Using LDA in VASP 6.6.1, we calculate the minimum direct gap of 11 crystals of three elements one at a time until we find one that reaches 3.763 eV within 0.100 eV. The starting point for these calculations was a set of structures already relaxed with r2SCAN.

The table below lists the mean atomic mass of every candidate, which is known in advance.

```json
[
  {"candidate": "CdSnO3 (Pnma)", "mean atomic mass (u)": 56},
  {"candidate": "Si3SnO8 (C2/m)", "mean atomic mass (u)": 28},
  {"candidate": "Na3PO4 (Pnma)", "mean atomic mass (u)": 20},
  {"candidate": "BeHg2S3 (Imm2)", "mean atomic mass (u)": 84},
  {"candidate": "TiSi3O8 (P2/m)", "mean atomic mass (u)": 22},
  {"candidate": "Ga5B2N7 (R3m)", "mean atomic mass (u)": 33},
  {"candidate": "TlAgTe (Pnma)", "mean atomic mass (u)": 147},
  {"candidate": "ScCN (C2/m)", "mean atomic mass (u)": 24},
  {"candidate": "Sc4InN5 (Immm)", "mean atomic mass (u)": 36},
  {"candidate": "Ge2Sb2S5 (Cm)", "mean atomic mass (u)": 61},
  {"candidate": "ZrHfO4 (Pc)", "mean atomic mass (u)": 56}
]
```

For crystals of three elements, earlier results suggest that the mean atomic mass and the minimum direct gap tend to move in opposite directions: a higher mean atomic mass mostly comes with a smaller minimum direct gap. This helps us choose among the candidates. Our first choice is BeHg2S3, for which we obtain 0.411 eV. As the last result is too low, we pick Na3PO4, whose mean atomic mass of 20 u is lower, and find 3.741 eV. With this result inside the tolerance, we have found the crystal we were looking for.